**Selection of crystals that contain titanium by volume per atom**

Calculations with PBEsol in VASP are used to search 14 crystals that contain titanium for a volume per atom of 12.642 Å³, within 0.300 Å³. One candidate is calculated at a time.

For all candidates, the mean atomic mass is available in advance, as given in the following table.

\begin{tabular}{lrr}
\hline
candidate & structure & mean atomic mass (u) \\
\hline
TiSnPb2O6 & P4/mmm & 67.70 \\
Ti5MoN6 & C2/m & 34.94 \\
CaZrTiPbO6 & Aem2 & 48.24 \\
HfTi3Se8 & P-43m & 79.49 \\
TiNbAl2 & Pmmm & 48.68 \\
TiNiSi4 & P2/c & 36.48 \\
TiPdN2 & P6\_3/mmc & 45.58 \\
TiNbSi4 & C2/m & 42.19 \\
Ti4NbRuC3N3 & Pm & 38.62 \\
TiW6 & Fmmm & 164.42 \\
TiCrN2 & P6\_3/mmc & 31.97 \\
MgTi2 & P6\_3/mmc & 40.01 \\
TiPtSiGe & P2\_1 & 85.92 \\
Ti6Co2NiW3 & Cmmm & 84.61 \\
\hline
\end{tabular}

The selection relies on a trend seen in earlier results for crystals that contain titanium: those with a higher mean atomic mass mostly have a larger volume per atom.

1. The first candidate is Ti6Co2NiW3, whose volume per atom comes out as 14.199 Å³.
2. The result lies above the target, so TiSnPb2O6 is taken next because of its lower mean atomic mass of 67.70 u. It gives 12.813 Å³.

This crystal meets the target of 12.642 Å³ within the tolerance and is the one sought.